Which of the crystals of space group Cmmm that contain carbon reaches the wanted density

Which of 13 crystals of space group Cmmm that contain carbon has a density of 12.16 g/cm³, within 0.30 g/cm³? The density is calculated with PET-OMat-S in UPET 0.3.1, one candidate at a time.

The mean atomic mass is already known for every candidate:

\begin{tabular}{lr}
\hline
candidate & mean atomic mass (u) \\
\hline
Ti2Ta2CN & 80.61 \\
Hf2Mo2CN & 95.82 \\
ZrTa2WC4 & 85.63 \\
Hf4CN3 & 96.00 \\
HfTa2NbC4 & 85.17 \\
Hf4CN & 123.33 \\
Ti8CN3 & 36.41 \\
TaNb3C4 & 63.46 \\
Hf3CN2 & 95.92 \\
TiTa2NbC4 & 68.84 \\
Nb8C5N & 58.38 \\
Hf2TiC3 & 73.48 \\
NbSi3C4 & 28.15 \\
\hline
\end{tabular}

Earlier results for crystals of space group Cmmm that contain carbon show that those with a higher mean atomic mass mostly have a higher density. This guides the choice of the next candidate. First comes TiTa2NbC4, with a density of 10.35 g/cm³. The result is below the target. A crystal with a higher mean atomic mass is next, HfTa2NbC4 at 85.17 u, and it gives 12.24 g/cm³. This crystal is the one that was looked for, and the search ends after two runs.